## Searching crystals that contain indium for a target minimum direct gap

Target: a minimum direct gap of 4.0 eV, within 0.1 eV, among 16 crystals that contain indium. Candidates were calculated one by one with PBEsol+D3 in SIESTA. Before the calculations, the structures were relaxed using PBEsol. The table lists the known mean atomic mass of every candidate.

```
candidate    structure  mean atomic mass (u)
AlGa5In2P8        P3m1                    53
AlGaInSb3         Imm2                    96
LuGa2InO6           R3                    53
InAlN2              Pm                    42
InAlN2            P2/m                    42
Al3In3As4P2         Cm                    66
AlInO3              R3                    38
Ga5InAs6            R3                    76
Al2GaIn2P5         R3m                    51
Al2GaIn2As5        R3m                    73
AlGa2InO6        P-3m1                    38
Al3In2SbAs4        R3m                    73
AlIn3P4           P3m1                    62
Al2GaInN4          R3m                    37
LiInF4            Pbcn                    33
AlInCdO4           R3m                    45
```

The choice is guided by earlier results for crystals that contain indium: in these, a higher mean atomic mass usually comes with a smaller minimum direct gap.

We began with InAlN2 (P2/m), which gives 2.0 eV.

Since the value falls short, we chose LiInF4, with a lower mean atomic mass of 33 u, and obtained 4.0 eV.

This is the crystal sought, so the search ends here.